# Which strain along [0001] under uniaxial stress gives MgZn2CdO4 (R3m) the minimum direct gap we want

So for MgZn2CdO4 (R3m), we're looking for the strain along [0001] under uniaxial stress where the minimum direct gap comes out at 0.31 eV, within 0.01 eV. The runs are PBEsol, done in CP2K. The geometries here were relaxed with r2SCAN first. These calculations used them as they were. Runs are possible at -2, -1, 0, +1 and +2 %. That's the full list.

First run: -2 %. Result: 0.35 eV. The first run used the extreme setting. Its value came out too high. That leaves one direction. We try -1 % and get 0.33 eV.

Put a straight line through those two points. The target sits at roughly 0.0 %. We run 0 %, the nearest setting, and get 0.31 eV. This one is within the tolerance. So we are finished. It took three runs.